**Finding a target density among crystals of space group Cm that contain nitrogen**

Which of 10 crystals of space group Cm that contain nitrogen has a density of 5.09 g/cm³, within 0.20 g/cm³? The density is calculated for one candidate at a time, with WC in SIESTA 5.4.2. We already have the mean atomic mass for all candidates:

```
candidate    mean atomic mass (u)
KNO2                         21.3
Sc4AlIn3N8                   41.5
HfNb5C3N3                    60.1
ZrHfTi4N6                    45.4
Al2Ga3InN6                   38.5
Al2Ga3Sb3N2                  65.6
Zr5HfC3N3                    59.4
TaNbN2                       75.5
Al5InN6                      27.8
AlGa3P2N2                    40.8
```

We can use a trend here. Earlier results for crystals of space group Cm that contain nitrogen show that the density is mostly higher where the mean atomic mass is higher. This points to the next candidate. For AlGa3P2N2, the first candidate, the calculation gives 4.29 g/cm³. The value is below the target. Next is ZrHfTi4N6, with a higher mean atomic mass of 45.4 u. It gives 7.35 g/cm³. Linear estimate: mean atomic mass near 42.0 u. Of the remaining crystals, Sc4AlIn3N8 is closest (41.5 u). The calculation gives 5.99 g/cm³. After three runs, no match has turned up. The guiding rule, together with these results, places the wanted mean atomic mass between 40.8 u and 41.5 u. No candidate left to try lies inside that window. Of all the crystals computed, AlGa3P2N2 came nearest, with 4.29 g/cm³.